I search for the pressure at which the density of Au3Pd3Sn2 (Pmm2) comes to 13.3 g/cm³, accepting a deviation of 0.1 g/cm³. Each run is a PET-OMat-S calculation in UPET 0.3.1. Runs are only possible at 0, 4, 8 and 12 GPa.

At 4 GPa I obtain 13.7 g/cm³. The result is too high. I know that pressure raises the density, so the next setting is 0 GPa. It gives 13.3 g/cm³. That is close enough to the target of 13.3 g/cm³, and I stop.